For GeSb2Te4 (single layer), the aim is a mean nearest-neighbour distance of 2.991 Å, within 0.002 Å, by adjusting the biaxial strain in its plane. Each run is calculated with r2SCAN in VASP. Runs could be performed at 0, +1, +2 and +3 % and at no other settings.

The search starts at +3 %, which gives 3.003 Å.

The result is too high, and because stretching a crystal usually moves its atoms apart, the search moves to +1 %, where the value is 2.981 Å.

A straight line through the last two runs reaches the target at about +1.9 %. The nearest available setting, +2 %, gives 2.992 Å.

With this value inside the tolerance, no further runs are needed.

The table below summarizes every run, arranged in the sequence in which it was performed.

| strain (%) | mean nearest-neighbour distance (Å) |
|---|---|
| 3 | 3.003 |
| 1 | 2.981 |
| 2 | 2.992 |